**A search of crystals that contain cobalt for a prescribed Debye temperature**

Among 8 crystals that contain cobalt, we seek a crystal whose Debye temperature equals 513.6 K to within 8.0 K. Candidates are calculated one after the other with r2SCAN+rVV10, using the unnamed plane-wave code.

From earlier calculations, the mean nearest-neighbour distance of the candidates is as follows.

```
candidate    structure  mean nearest-neighbour distance (Å)
FeCo         CsCl type                                 2.45
NbCo2      cubic Laves                                 2.49
TiCo         CsCl type                                 2.58
FeCo3       Cu3Au type                                 2.49
Co3W        Cu3Au type                                 2.51
MgCoO3             R-3                                 1.88
Li2MnCoP2        P-4m2                                 2.33
Be3CoO4          I-42m                                 1.69
```

For crystals that contain cobalt, previous calculations indicate that the Debye temperature is mostly lower where the mean nearest-neighbour distance is larger. The candidates are selected on this basis. The search begins with NbCo2. Its Debye temperature is 538.8 K. The value lies above the target. Choosing a larger mean nearest-neighbour distance, the next candidate is TiCo at 2.58 Å, giving 516.5 K. The crystal thus meets the target of 513.6 K, and no further candidate is examined.